Tuning the lattice parameter a of Cu2O (Pn-3m) through the share of Cu replaced by Mg

We search for the share of Cu replaced by Mg that gives Cu2O (Pn-3m) a lattice parameter a of 4.286 Å within 0.005 Å. The lattice parameter a is calculated with PET-OMat-S in UPET. Only the settings 0, 6.25, 12.5 and 25 % are available for calculation.

At 12.5 %, the first run yields 4.334 Å. The value is too high. The direction is not yet known, so a further run is made at 0 %. It yields 4.283 Å. The deviation from 4.286 Å is within the tolerance. In total, the search took two runs. Interpolating between the runs, the exact target of 4.286 Å lies at about 0.74 %.